## Required pressure for a given volume per atom of SnPbO3 (cubic perovskite)

I need the pressure at which SnPbO3 (cubic perovskite) has a volume per atom of 13.88 Å³, with a tolerance of 0.03 Å³. To find it I ran PET-OMat-S calculations in UPET at several settings. I can run the calculation at 0, 2, 4 and 8 GPa and at no other setting.

At 0 GPa the result is 14.06 Å³.

The value so far is too high. Since pressure lowers the volume per atom, I moved to 2 GPa, which gave 13.87 Å³. The result is within tolerance of the target, so no further runs are needed. Total: two runs.